The shear modulus is to be calculated with PET-MAD-S 1.6 in UPET, one crystal at a time, until one of 14 crystals of space group P2_1 is found with a value of 87.07 GPa, within 3.00 GPa.

For each candidate, the table lists the volume per atom obtained in earlier calculations.

| candidate | volume per atom (Å³) |
|---|---|
| KAgGeS3 | 25.461 |
| Zr2HfTiSi4 | 16.818 |
| Pt2BiN3 | 15.606 |
| LiAgGeS3 | 21.394 |
| Pd2Sb2TeSe | 23.000 |
| Ge5Pb | 23.412 |
| HfWO4 | 10.863 |
| SiGe5 | 20.363 |
| Zr2Se3S | 23.151 |
| PdRuSiGe | 13.893 |
| Pd2Bi2TeSe | 24.257 |
| GePb3C2 | 22.722 |
| In4TeS3 | 27.103 |
| W2Mo2BP | 14.031 |

The choice of candidates is guided by a trend seen in earlier results for crystals of space group P2_1: where the volume per atom is larger, the shear modulus is mostly lower.

1. The first candidate is Zr2Se3S, with a shear modulus of 30.03 GPa.
2. The value is too low, so the search turns to a smaller volume per atom: Pt2BiN3, at 15.606 Å³, gives 35.09 GPa.
3. Since the value is too low, the next crystal should have a smaller volume per atom. The choice is HfWO4, at 10.863 Å³, and it yields 87.71 GPa.

The deviation is within the tolerance. The crystal sought has therefore been found after three runs.